**Finding a crystal with a chosen band gap among crystals that contain selenium**

We look for a crystal with a band gap of 1.708 eV, give or take 0.100 eV, among 12 crystals that contain selenium. Each candidate is calculated in turn with r2SCAN in the unnamed plane-wave code.

The table below gives the formation energy for each candidate, taken from earlier calculations.

| candidate | formation energy (eV/atom) |
|---|---|
| Pb2SeS3 (Fmm2) | -0.415 |
| ZnBe2CdSe4 (Cm) | -0.825 |
| Pb2Se3S (R-3m) | -0.108 |
| Al2GaAg3Se6 (C2) | -0.638 |
| MgZn3Cd2Se6 (P31m) | -0.897 |
| Pb4Se3S (P-6m2) | -0.559 |
| Na2LiTaSe3S (Cm) | -1.198 |
| CdPb3Te2Se2 (R3m) | -0.562 |
| GaCu2BSe4 (I-4) | -0.371 |
| In2Cu2TeSeS2 (P1) | -0.509 |
| KInSe2 (R-3m) | -1.056 |
| Na3Y3Se5S (Cm) | -2.029 |

In crystals that contain selenium, as earlier results show, the band gap mostly decreases as the formation energy becomes higher. This served as our guide in the search.

We start with Na3Y3Se5S, which gives 2.338 eV. To bring the value down, we take Na2LiTaSe3S, which has a higher formation energy (-1.198 eV/atom). This gives 3.061 eV. With Na2LiTaSe3S the value went the wrong way, contrary to the rule of thumb. This shows that the formation energy alone does not decide the result, and the search goes on. To bring the value down, we take In2Cu2TeSeS2, which has a higher formation energy (-0.509 eV/atom). This gives 0.000 eV. A straight-line estimate through the latest two results gives a formation energy of about -0.893 eV/atom. Of the candidates not yet calculated, MgZn3Cd2Se6 lies nearest, at -0.897 eV/atom, and yields 1.642 eV. This is within the tolerance of the target value, so this crystal is the one we wanted and no further candidates need to be checked.